**Which strain along [1-100] under uniaxial stress gives Al5GaN6 (P31m) the wanted volume per atom**

To find the strain along [1-100] under uniaxial stress that gives Al5GaN6 (P31m) a volume per atom of 10.366 Å³ within 0.005 Å³, I ran LDA calculations in CP2K 2026.2. The setup allows runs at -1, -0.5, 0, +0.5 and +1 % and at no other settings.

The first run, at 0 %, gives 10.327 Å³. The value so far is too low. Since stretching a crystal usually gives it more volume, the next run was +0.5 %, which gave 10.354 Å³. Right direction, too short a step. Going further, to +1 %, gives 10.380 Å³. Between the neighbouring settings +0.5 % and +1 %, the result crosses 10.366 Å³, but neither one is within the tolerance. So no available setting meets the target. The closest result is 10.354 Å³, from +0.5 %. Linear interpolation puts 10.366 Å³ at about +0.73 %.